### Share of Se replaced by Te required for a given density of Bi2Sb2Se3S3 (R3m)

At which share of Se replaced by Te does the density of Bi2Sb2Se3S3 (R3m) come to 6.365 g/cm³, within 0.010 g/cm³? Calculations with PBE+D3(BJ), performed in CP2K 2026.2, are used to answer this. Calculations are available only at the following settings: 0, 16.7, 50, 83.3 and 100 %.

At 16.7 %, the initial run gives 6.416 g/cm³. The result lies above the target. To establish the direction, a second run is carried out at 50 %, which yields 6.482 g/cm³. As the last step went the wrong way, the next setting, 0 %, is chosen on the other side. It gives 6.368 g/cm³. This satisfies the tolerance, and the search is concluded.